For Zr (hcp), the pressure giving a lattice parameter c of 5.1199 Å, to within 0.0020 Å, was sought through a series of calculations with EAM in LAMMPS. At no setting other than 0, 1.5, 3 and 4.5 GPa was a run possible.

The run at 0 GPa came first and gave 5.1677 Å. The value so far was too high. Since pressure usually shortens the lattice parameters, the next run used 1.5 GPa, which gave 5.1483 Å.

A straight line through the last two runs reached the target at about 3.7 GPa. The nearest available setting, 3 GPa, gave 5.1329 Å. From the last two runs, a linear estimate placed the target at roughly 4.3 GPa. The nearest setting available was 4.5 GPa, which gave 5.1209 Å. The result lay within the tolerance around the target of 5.1199 Å, so no further run was made.